# Screening crystals that contain sodium for a target formation energy

Among 9 crystals that contain sodium, we look for a formation energy of -1.0855 eV/atom, to within 0.0700 eV/atom, running PBEsol in VASP 6.6.1 for one candidate after another.

Earlier calculations give the mean nearest-neighbour distance of each candidate:

| candidate | mean nearest-neighbour distance (Å) |
|---|---|
| Na2SnPCO7 (P2_1/m) | 1.6378 |
| Na2ClF (P4/mmm) | 2.6063 |
| NaLi2LaSb2 (P-3m1) | 2.9066 |
| NaTiBrN (R3m) | 2.3544 |
| NaLaSn2O6 (Amm2) | 2.1392 |
| NaAgF2 (R-3m) | 2.3278 |
| RbNaS (P4/nmm) | 2.9792 |
| NaSi (C2/c) | 2.6573 |
| KNaAg4S3 (Cm) | 2.6112 |

Earlier results for crystals that contain sodium show that those with a larger mean nearest-neighbour distance mostly have a higher formation energy. This guides the choice. A first calculation, for NaAgF2, returns -1.7895 eV/atom. That is too low, so a crystal with a larger mean nearest-neighbour distance is next: NaSi, whose mean nearest-neighbour distance is 2.6573 Å. It gives -0.0093 eV/atom. Drawing a straight line through the last two points suggests a mean nearest-neighbour distance of roughly 2.4581 Å, so NaTiBrN (2.3544 Å) is next. It gives -1.1115 eV/atom. This crystal is the one sought, matching -1.0855 eV/atom. The search ends after three runs.